Search over share of As replaced by P for a chosen density of ScAs (rock salt)

A density of 3.458 g/cm³, within 0.080 g/cm³, is targeted for ScAs (rock salt) by varying the share of As replaced by P. All runs were made in GPAW with PBEsol. It should be kept in mind that calculations are possible at 0, 25, 50, 75 and 100 % and at no other settings.

Starting at 25 %, the result is 4.661 g/cm³. This is too high, and from one run the direction to go is not known, so a second run is made at 75 %. It gives 3.893 g/cm³. The last step went the right way but not far enough, so 100 % is tried next. It gives 3.482 g/cm³. The target of 3.458 g/cm³ is thus met within tolerance, and the search stops here.